## Maximum zone-centre phonon frequency without LO shift of SiGe (zinc blende) as a function of biaxial strain in the (001) plane

Below, the biaxial strain in the (001) plane is varied for SiGe (zinc blende) until its maximum zone-centre phonon frequency without LO shift lies within 0.50 cm⁻¹ of 406.69 cm⁻¹. The calculations were done in Quantum ESPRESSO with PBEsol. Results can be looked up for the settings -1, -0.5, 0, +0.5 and +1 %, but not for any intermediate setting.

The search begins with a run at -1 %. The result is 413.05 cm⁻¹.

The first run was made at an extreme setting, and the result was above the target. Only one side of the range is left to try. With 0 % the value is 406.88 cm⁻¹. That is close enough to the target of 406.69 cm⁻¹, and the search ends after two runs.